**Al5GaP3N3 (Cm): locating the biaxial strain in the (001) plane that yields a chosen mean nearest-neighbour distance**

The question is at which biaxial strain in the (001) plane the mean nearest-neighbour distance of Al5GaP3N3 (Cm) reaches 2.0507 Å, within 0.0005 Å. Calculations with PBEsol in VASP are used to answer it. The accessible settings are limited to -1, -0.5, 0, +0.5 and +1 %, and the answer is therefore confined to these values.

A first calculation was made at 0 %. It gave 2.0557 Å.

Given that stretching a crystal usually moves its atoms apart, a value that is too high indicates on which side the next setting should lie. Accordingly, -1 % was chosen and gave 2.0509 Å. The target is thus met within the tolerance, and the search concludes.